This entry finds the share of Sb replaced by As at which the density of CoSbS (P2_13) reaches 7.442 g/cm³, within 0.040 g/cm³. Calculations with PBEsol in VASP 6.6.1 supply each value. Only the settings 0, 25, 50, 75 and 100 % are available for this search.

The search begins at 25 %, which yields 7.224 g/cm³.
The result lies below the target. A second run at 75 % shows the direction and gives 6.834 g/cm³.
That step led away from the target, so the search turns to 0 % and obtains 7.416 g/cm³.
This result is close enough to 7.442 g/cm³, and the search ends after three runs.